Choice of share of Ge replaced by C to reach a specified mean nearest-neighbour distance for Si4Ge (Cm)

For Si4Ge (Cm), the share of Ge replaced by C is sought at which the mean nearest-neighbour distance equals 2.374 Å within 0.020 Å. The search uses PBE as implemented in GPAW. The set of permitted settings is limited to 0, 25, 50, 75 and 100 %, and any run must use one of these.

At 100 %, the starting point, the result is 2.049 Å. The first run was made at one end of the range of settings, and its value came out too low. Only settings on one side of it therefore remain, so 50 % was run next, giving 2.167 Å. The step helped but fell short, and so 25 %, beyond it, is tried next. It gives 2.261 Å. The change was in the right direction but too small. A run further along, at 0 %, gives 2.379 Å. This falls within tolerance, so the search is complete after four runs.